I search for the thickness of a film with (010) faces at which the work function of BaSr (Cmmm) comes to 2.613 eV, accepting a deviation of 0.005 eV. Each run is a PBEsol calculation in VASP. I can only carry out calculations at 6.7, 10.1, 13.4 and 16.8 Å and at no other setting.

Starting at 13.4 Å, I get 2.595 eV. The value is below the target. To learn which direction raises it, I run a second point at 16.8 Å and get 2.613 eV. At 16.8 Å I obtain 2.613 eV, which is close enough to 2.613 eV. The search took two runs.